At which strain along [100] under uniaxial stress does the uniaxial stress of FeNiP4 (P2/m) come to 1.62 GPa, to within 0.20 GPa? Calculations with PBEsol in the unnamed plane-wave code are used to find out. Permitted settings for the runs: -1, -0.5, +0.5 and +1 %.

Run 1 at −0.5 % gives −0.90 GPa.

Given that the present value is too low and that more stretching needs more tensile stress, the appropriate next setting is +0.5 %. It gives 0.84 GPa.

A straight line through the last two points meets the target at about +0.95 %, so the next run is at +1 %, the nearest available setting. It gives 1.74 GPa.

This meets the target of 1.62 GPa within the tolerance, and the search stops here.